### Searching over the pressure for a target volume per atom in GaAgSO (P3m1)

We look for the pressure that brings the volume per atom of GaAgSO (P3m1) to 15.8 Å³, with a tolerance of 0.1 Å³, using PBEsol calculations in VASP. Calculations can only be run at the following settings: 0, 2.5, 5 and 7.5 GPa.

We start at 5 GPa, which gives 15.4 Å³.

Our value is too low. It is known that pressure lowers the volume per atom, so the search continues with 2.5 GPa. This gives 15.8 Å³.

That is within the tolerance, so the search finishes after two runs.